Using LDA in the unnamed code, I calculate the density of states near the Fermi level of one candidate at a time until one of 8 films with (11-20) faces that contain nitrogen reaches 0.514 states/eV per atom, within 0.004 states/eV per atom.

Earlier calculations give the mean nearest-neighbour distance of each candidate, listed in the table below.

| candidate | crystal structure | film | mean nearest-neighbour distance (Å) |
|---|---|---|---|
| MnMoN2(11-20) | P6_3/mmc | 4.2 Å | 1.927 |
| WMoN2(11-20) | P3m1 | 8.7 Å | 1.964 |
| MoN(11-20) | P6_3/mmc | 7.0 Å | 2.074 |
| HfTiTaN3(11-20) | P3m1 | 7.7 Å | 2.044 |
| NbN(11-20) | WC type | 5.8 Å | 2.091 |
| TiMo3C2N2(11-20) | P-3m1 | 5.7 Å | 2.016 |
| VMoN2(11-20) | P6_3/mmc | 6.9 Å | 1.989 |
| HfWN2(11-20) | P-6m2 | 8.7 Å | 2.097 |

Within films with (11-20) faces that contain nitrogen, the earlier data show that a larger mean nearest-neighbour distance usually means a lower density of states near the Fermi level. This guides which crystal I look at next.

For VMoN2(11-20), the first crystal I calculate, the result is 0.611 states/eV per atom. To bring the value down, I go to a crystal with a larger mean nearest-neighbour distance: HfTiTaN3(11-20) (2.044 Å). It gives 0.513 states/eV per atom. This is the crystal I was looking for, so the search ends here.